Worked example: the biaxial strain in the (0001) plane at which VMo3N4 (P-3m1) reaches a given density

Here the biaxial strain in the (0001) plane is varied until the density of VMo3N4 (P-3m1) lies within 0.020 g/cm³ of 8.199 g/cm³. Every run uses r2SCAN and the program VASP. It should be borne in mind that the computations are limited to -1, 0, +1 and +2 %.

Starting at 0 %, the result is 8.446 g/cm³. As the current value is too high and stretching a crystal usually lowers its density, the search moves to +2 %. This gives 8.209 g/cm³. That result is close enough to the target of 8.199 g/cm³, and the search ends after two runs.